## Finding the pressure that gives GeSb2Se4 (I-4m2) the wanted lattice parameter a

The goal is a lattice parameter a of 5.5341 Å for GeSb2Se4 (I-4m2), with a tolerance of 0.0080 Å, and the setting we vary is the pressure. Each run is a PET-OMAD-S calculation in UPET. The set of possible runs is limited to 0, 1.5, 3, 4.5 and 6 GPa.

At 0 GPa, the first calculation comes out at 5.6555 Å. The current value is too high. It is known that pressure usually shortens the lattice parameters. Following that, the next setting is 1.5 GPa, with a result of 5.6121 Å.

A linear estimate from the last two points puts the target near 4.2 GPa. So we go to 4.5 GPa, the closest available setting, and get 5.5373 Å. At 4.5 GPa, with 5.5373 Å, we're within the tolerance, and we can stop after three runs.